Using PBEsol in VASP, I went through 13 films that contain oxygen one at a time to find one with a band gap of 2.15 eV, allowing 0.20 eV.

For each candidate, the mean nearest-neighbour distance from earlier calculations is shown in the table.

| candidate | crystal structure | film | mean nearest-neighbour distance (Å) |
|---|---|---|---|
| MgO(11-20) | wurtzite | 13.2 Å | 1.95 |
| Ba6Y3Nb3Se4O14(110) | – | 9 Å, Se at the surface | 2.26 |
| Y2O3(11-20) | P-3m1 | 3.6 Å | 2.11 |
| TiSnO4(010) | Cmmm | 10.0 Å | 1.97 |
| CaSO4(110) | F-43m | 6.0 Å | 1.60 |
| Mg2ZnCdO4(11-20) | R-3m | 7.7 Å | 2.07 |
| SiGeO4(010) | Pc | 14.1 Å | 1.65 |
| NaClO4(001) | Cmcm | 3.6 Å | 1.63 |
| HfWN2O2(010) | Pc | 5.0 Å | 1.90 |
| Ga2O3(100) | C2/m | 11.9 Å | 1.87 |
| CaLi2SiO4(100) | I-42m | 12.6 Å | 1.80 |
| TiGeO4(100) | Pmn2_1 | 4.4 Å | 1.77 |
| MgZn2O3(010) | Imm2 | 19.4 Å | 1.95 |

Among films that contain oxygen, earlier results showed mean nearest-neighbour distance and band gap mostly moving in opposite directions: a larger mean nearest-neighbour distance usually meant a smaller band gap. This guided the choice.

First I calculated Ba6Y3Nb3Se4O14(110). Its band gap was 0.00 eV. Too low, so I moved to a smaller mean nearest-neighbour distance and tried TiSnO4(010), whose mean nearest-neighbour distance is 1.97 Å. The result was 1.59 eV. A straight line through the last two results put the target at a mean nearest-neighbour distance of about 1.87 Å. Of the crystals left, Ga2O3(100) came nearest (1.87 Å), and it gave 2.20 eV. Ga2O3(100) met the target with 2.20 eV, after three runs.